### The share of Si replaced by As at which Ti3TaSi4 (Pmmm) reaches a target lattice parameter b

This section describes how I searched for the share of Si replaced by As at which the lattice parameter b of Ti3TaSi4 (Pmmm) equals 4.48 Å within 0.01 Å, with calculations at the PBEsol level in VASP. Only 0, 6.25, 12.5 and 25 % can be used as settings.

The first run, at 25 %, gives 4.57 Å. First run: an extreme setting, and the value is too high. There is nothing further out in that direction, so the search moves the other way. 12.5 % gives 4.48 Å. This is within the tolerance of the target, so I stopped the search here.